For GeSnTe2 (C2/m), the question was which biaxial strain in the (100) plane would bring the in-plane stress to −0.947 GPa, within 0.090 GPa. Runs with PBE in the unnamed plane-wave code were made to settle it. Runs could be carried out only at -1.5, -0.75, +0.75 and +1.5 %, so the search was restricted to these settings.

At −0.75 %, the first calculation gave −0.481 GPa. At this stage the value was too high. It is known that more stretching needs more tensile stress. The search therefore continued with −1.5 %, and the result was −0.996 GPa. The result was close enough to −0.947 GPa, within the tolerance, and the search stopped here. Interpolating between the runs, exactly −0.947 GPa would have been reached at about −1.429 %.